Matching a required electron affinity within films with (11-20) faces

This section searches 12 films with (11-20) faces for an electron affinity of 4.512 eV, with a tolerance of 0.050 eV. Each candidate is calculated in turn with PBE+D3(BJ) using VASP 6.6.1. The geometries had been optimized with PBE prior to the calculations reported here. The table below lists the band gap of every candidate, taken from earlier calculations.

| candidate | crystal structure | film | band gap (eV) |
|---|---|---|---|
| InN(11-20) | wurtzite | 7.2 Å | 0.5 |
| Ge2SnPb(11-20) | R3m | 4.5 Å | 0.3 |
| ZnHgSe2(11-20) | R3m | 8.5 Å | 1.0 |
| AlBAs2(11-20) | R3m | 9.3 Å | 0.4 |
| Al5As2P3(11-20) | R3m | 4.0 Å | 2.1 |
| CdSnTe3(11-20) | R3m | 8.7 Å | 0.8 |
| MgCdS2(11-20) | P3m1 | 8.2 Å | 2.5 |
| In2AsP(11-20) | P3m1 | 10.7 Å | 1.0 |
| Al4AsP3(11-20) | R3m | 9.8 Å | 0.9 |
| AlBiO3(11-20) | R3c | 10.8 Å | 2.4 |
| RbLuSO(11-20) | R3m | 3.7 Å | 2.8 |
| CaAl2SiPb(11-20) | P3m1 | 4.3 Å | 0.7 |

Among films with (11-20) faces, a larger band gap mostly goes with a smaller value of electron affinity, according to earlier results. The search makes use of this.

The calculation for AlBiO3(11-20), taken first, yields 3.360 eV. To raise the value, the next candidate is ZnHgSe2(11-20), with a smaller band gap of 1.0 eV. Its result is 4.559 eV. The crystal therefore meets the requirement, and no further candidate is examined.